# Locating a target Debye temperature among crystals that contain nickel

Using PBEsol in VASP, candidates from 10 crystals that contain nickel are calculated one after another to find a Debye temperature of 337 K, within 6 K.

From earlier calculations, the mean nearest-neighbour distances of the candidates are as follows.

| candidate | mean nearest-neighbour distance (Å) |
|---|---|
| NiRuGe2 (P4/mmm) | 2.553 |
| NiPd (P-3m1) | 2.499 |
| Zr2NiAg (P4/mmm) | 2.787 |
| HfNiSi4 (R-3m) | 2.369 |
| NiCuSb2 (P-3m1) | 2.564 |
| LuNi2Si2 (I4/mmm) | 2.408 |
| NiAsS (P2_13) | 2.310 |
| SrNi2Ge2 (I4/mmm) | 2.530 |
| NiCu2Ag (P4mm) | 2.500 |
| LuNiSb (half-Heusler) | 2.678 |

In earlier results for crystals that contain nickel, the Debye temperature is mostly lower where the mean nearest-neighbour distance is larger. This is used to choose the next candidate.

1. The search opens with LuNiSb, which gives 320 K.
2. Too low. Next comes NiCuSb2, whose mean nearest-neighbour distance is smaller, at 2.564 Å, and its result is 291 K.
3. Contrary to expectation, the value for NiCuSb2 is further from the target, showing that the mean nearest-neighbour distance is not the only factor. The search continues from here. With the result too low, NiCu2Ag is chosen for its smaller mean nearest-neighbour distance of 2.500 Å. It yields 313 K.
4. From a linear estimate through the last two results, the target lies near a mean nearest-neighbour distance of 2.430 Å. The closest remaining candidate is LuNi2Si2, at 2.408 Å, which gives 410 K.
5. According to a straight line through the last two points, a mean nearest-neighbour distance of about 2.477 Å should meet the target. The closest remaining choice, NiPd at 2.499 Å, gives 338 K.

Here the search stops, since this crystal meets the target within the tolerance.